Our goal was a lattice parameter a of 6.4273 Å, within 0.0020 Å, for ZrGeO4 (Cmmm). The question was which pressure gave this, and we found out by calculation with rigid-ion Morse in LAMMPS 22 Jul 2025. We could only run calculations at 0, 1.5, 3, 4.5 and 6 GPa, so we limited the search to these settings.

We started at 0 GPa and got 6.4388 Å. At this point the value was too high. We knew that pressure usually shortens the lattice parameters, so we chose 3 GPa as the next setting, on the side that this pointed to. It gave 6.4189 Å. The last two runs defined a straight line, which met the target at about 1.7 GPa. We chose 1.5 GPa as the nearest setting, and it gave 6.4286 Å. Since this was close enough to the target of 6.4273 Å, no further runs were needed.

Here are all of the runs from this walkthrough, listed in the order they were made.

| pressure (GPa) | a (Å) |
|---|---|
| 0 | 6.4388 |
| 3 | 6.4189 |
| 1.5 | 6.4286 |